Finding the biaxial strain in the (010) plane that gives Cu12SiGeSn2 (Fmm2) a target density

The question is at which biaxial strain in the (010) plane the density of Cu12SiGeSn2 (Fmm2) reaches 8.424 g/cm³, within 0.006 g/cm³. I approached it with PBE calculations in GPAW. It should be said that the calculations are restricted to -3, -2, -1 and 0 %.

At 0 %, the calculation gives 8.366 g/cm³.

At this point the result is too low. It is known that stretching a crystal usually lowers its density, so the search moves to -2 %. This gives 8.471 g/cm³.

A straight line through the last two runs reaches the target at about -1.1 %. The nearest available setting is -1 %, which gave 8.428 g/cm³.

The result is within the tolerance, which ends the search after three runs.

The full set of runs, in the order in which they were carried out, is given below.

| strain (%) | density (g/cm³) |
|---|---|
| 0 | 8.366 |
| -2 | 8.471 |
| -1 | 8.428 |